## Search over biaxial strain in the (10-10) plane for the band gap of LiNbO3 (R3c)

At which biaxial strain in the (10-10) plane does the band gap of LiNbO3 (R3c) reach 3.827 eV, within 0.007 eV? Calculations with r2SCAN in VASP 6.6.1 answer this. Before these calculations, all structures had been relaxed with PBEsol. The available settings are limited to 0, +0.8, +1.6 and +2.4 %.

Starting at +2.4 % gives a value of 3.739 eV. Run one, at the end of the available range, fell short of the target. This left settings on a single side only. The next choice was +1.6 %, with a result of 3.774 eV. Still short of the target after a step in the right direction, the search moves on to +0.8 %: 3.825 eV. This meets the target of 3.827 eV within the tolerance, and the search stops after three runs.